Strain along [11-20] under uniaxial stress and the density of Bi2Te3 (R-3m)

Sought here is the strain along [11-20] under uniaxial stress at which Bi2Te3 (R-3m) attains a density of 7.996 g/cm³, within 0.006 g/cm³, as calculated with SevenNet-l3i5+D3(BJ) in SevenNet 0.13.0. Calculations can only be run at -3, -1.5, 0, +1.5 and +3 %.

Starting at 0 %, the calculation yields 7.928 g/cm³. Because stretching a crystal usually lowers its density, a value that is too low calls for a move toward -1.5 %. The run there gives 7.960 g/cm³.

Drawing a straight line through the last two results puts the target near -3.2 %, so the next run is at -3 %. It gives 7.995 g/cm³. Since the result falls within the tolerance of the target, the search ends.